**Finding the biaxial strain in the (0001) plane that gives AlAg (WC type) a chosen in-plane stress**

I tried to determine the biaxial strain in the (0001) plane at which AlAg (WC type) reaches an in-plane stress of 1.3 GPa, allowing a deviation of 0.3 GPa. All runs were done with PBEsol in VASP. The settings available to me were -2, -1, +1 and +2 %, and no others.

The first calculation was at +2 %, and the result was 2.6 GPa. Because more stretching needs more tensile stress, and my value was too high, I tried -1 % next and obtained -1.8 GPa. A linear estimate from the last two runs put the target at about +1.1 %. I could not use that value exactly, so I ran +1 % instead and obtained 1.3 GPa. Since this lies within the tolerance, I took it as the final result and stopped.

Here are all the runs described above, in the order in which I carried them out.

```
strain (%),in-plane stress (GPa)
2,2.6
-1,-1.8
1,1.3
```